The question here is at which biaxial strain in the (001) plane the mean nearest-neighbour distance of AlSb (zinc blende) reaches 2.7007 Å, within 0.0010 Å. We answer it with r2SCAN calculations in GPAW. We were able to run the calculations at 0, +1, +2 and +3 %, and at no other settings.

We begin at +1 %, which yields 2.6816 Å. Because stretching a crystal usually moves its atoms apart, a result that is too low tells us which side of the range to try next. We therefore choose +3 % and obtain 2.7007 Å. This is within the tolerance, and the search ends with two runs in total.